Target: elastic constant C44 of 90.14 GPa ± 5.00 GPa among 10 crystals that contain nitrogen. Candidates are calculated one by one with PET-MAD-S 1.6 in UPET 0.3.1. Each candidate's formation energy is already known from earlier calculations, as listed below.

| candidate | structure | formation energy (eV/atom) |
|---|---|---|
| AlInBN3 | P3m1 | -0.50 |
| HfNbN2 | P-6m2 | -1.65 |
| HfW2N3 | P-3m1 | -0.52 |
| WN | WC type | -0.19 |
| Zr2TaNbN4 | P-6m2 | -1.65 |
| Sn3N4 | P6_3/m | 0.20 |
| AlAuN2 | R3m | 0.15 |
| HfNb2WN4 | P-6m2 | -1.15 |
| Ga2InN3 | P-3m1 | -0.06 |
| HfTi2Nb2N5 | R-3m | -1.64 |

For crystals that contain nitrogen, earlier results link formation energy and elastic constant C44: where the formation energy is higher, the elastic constant C44 is mostly lower. This sets the order of the search.

First candidate: AlAuN2, elastic constant C44 31.39 GPa.

Too low. HfW2N3, whose formation energy is -0.52 eV/atom, is lower in formation energy and gives 135.57 GPa.

From the last two results on a straight line, the target lies at about -0.23 eV/atom in formation energy. The run on WN (-0.19 eV/atom) gives 91.45 GPa.

The result is close enough to 90.14 GPa, and the search ends with this crystal.